The task is to pick out, from 9 indium-doped crystals that contain gold, one that has a substitution energy of 0.986 eV within 0.070 eV. We calculate the substitution energy for a single candidate at a time with PBEsol, run in the unnamed plane-wave code. For each candidate we also know the distance to the site's neighbours from previous calculations. These values are collected in the following table.

| candidate | crystal structure | defect | mean distance to neighbours (Å) |
|---|---|---|---|
| ZnGaAu | P-62m | In-doped, cell of 27 atoms | 2.784 |
| BaAu2SnS4 | C222_1 | In-doped, cell of 32 atoms | 2.488 |
| V2AuPdS4 | P-3m1 | In-doped, cell of 32 atoms | 2.496 |
| AgAu3 | I4/mmm | In-doped, cell of 32 atoms | 2.902 |
| AlAu4 | R-3m | In-doped, cell of 35 atoms | 2.897 |
| Sr2AlGa3Au4 | C222 | In-doped, cell of 30 atoms | 2.761 |
| Cu5Au3Sn8 | P2/m | In-doped, cell of 32 atoms | 2.774 |
| MgAu2Sn2Pb | R3m | In-doped, cell of 24 atoms | 3.150 |
| AuPdSn8 | C222 | In-doped, cell of 30 atoms | 2.937 |

Earlier work on indium-doped crystals that contain gold shows a trend that helps here, since a larger distance to the site's neighbours tends to come with a lower substitution energy. Following this trend, we can pick the next candidate more sensibly. We begin with In-doped Cu5Au3Sn8, whose substitution energy comes out as −0.006 eV. The result is too low. Following our rule, we turn to In-doped Sr2AlGa3Au4, which has a smaller distance to the site's neighbours of 2.761 Å, and obtain 0.962 eV. This crystal therefore meets the target of 0.986 eV within the tolerance, and the search stops after two runs.